## Search over biaxial strain in the (001) plane for a target in-plane stress of KTaO3 (cubic perovskite)

This search looked for the biaxial strain in the (001) plane that brought the in-plane stress of KTaO3 (cubic perovskite) to 10.31 GPa, within 1.00 GPa, using r2SCAN calculations in GPAW 26.7.0. No runs were possible at settings other than -2.4, -1.2, +1.2 and +2.4 %.

The first calculation was done at +1.2 % and gave 5.75 GPa.
The value so far was too low. Since more stretching needs more tensile stress, the next run used +2.4 %, which gave 10.70 GPa.
Since this lay within the tolerance, the search was complete.
An interpolation between the results placed exactly 10.31 GPa at about +2.31 %.